Search among crystals of four elements for a given formation energy

The aim is to find which of 13 crystals of four elements has a formation energy of -1.86 eV/atom, within 0.10 eV/atom. The formation energy is calculated for one candidate at a time with MACE-MPA-0 in MACE 0.3.16.

For each candidate, the mean nearest-neighbour distance from earlier calculations is given below.

| candidate | structure | mean nearest-neighbour distance (Å) |
|---|---|---|
| NiAuSn6Bi2 | C2 | 2.773 |
| MgIn2SbP | P6_3mc | 2.774 |
| InAuPd3Sn | P3m1 | 2.774 |
| LaLuIn2O6 | R32 | 2.164 |
| Al6As3P2N | P31m | 2.218 |
| Cd2SiGeO6 | R3 | 1.913 |
| Cu2ZnSnSe4 | I-42m | 2.465 |
| ZrHf2GeO8 | I-42m | 1.954 |
| Ba2TaSbO6 | P4/mmm | 2.244 |
| Bi4Se4ICl3 | Pm | 2.857 |
| Sc2CdSnO6 | P-6m2 | 2.071 |
| TiCr2Mo3N6 | P-31m | 2.103 |
| Al3BAs2P2 | Pmm2 | 2.296 |

To steer the search, the trend from earlier results for crystals of four elements is used. Where the mean nearest-neighbour distance is larger, the formation energy is mostly higher as well.

The first candidate is Al3BAs2P2, with a formation energy of -0.31 eV/atom.

The result is too high, so the next candidate has a smaller mean nearest-neighbour distance: Cd2SiGeO6, at 1.913 Å. It gives -1.85 eV/atom.

The result matches the target of -1.86 eV/atom within the tolerance, so this crystal is the one sought.